Using PBEsol in VASP 6.6.1, the pressure was adjusted from run to run to bring the change in volume per atom of Al3Cu2Ru5 (P2/m) to -7.08 %, within 0.30 %. The available settings are limited to 5, 10, 15 and 20 GPa.

At 15 GPa, the starting point, the result is -5.58 %.

This is too high, and a single run does not show which direction to take, so a second run is made at 10 GPa. It gives -3.91 %.

A straight line through the last two runs reaches the target at about 19.5 GPa. The nearest available setting is 20 GPa, which gives -7.11 %.

That lies close enough to -7.08 %, and the search stops after three runs.

For reference, the runs are summarised below in the order in which they were performed.

```
pressure (GPa)  change in volume (%)
15                             -5.58
10                             -3.91
20                             -7.11
```